The aim is to find the pressure at which the density of ZrSiS4 (I4_1/amd) comes to 3.212 g/cm³, within 0.008 g/cm³. Calculations with MS-B86bl in VASP 6.6.1 are used for this. Runs can be carried out at the following settings only: 0, 1, 2 and 4 GPa.

The search begins at 2 GPa, with a result of 3.252 g/cm³.

It is known that pressure raises the density. With the current value too high, this points to 1 GPa as the next setting, which gives 3.214 g/cm³. The target is 3.212 g/cm³, and this result falls within the tolerance. The search ends after two runs.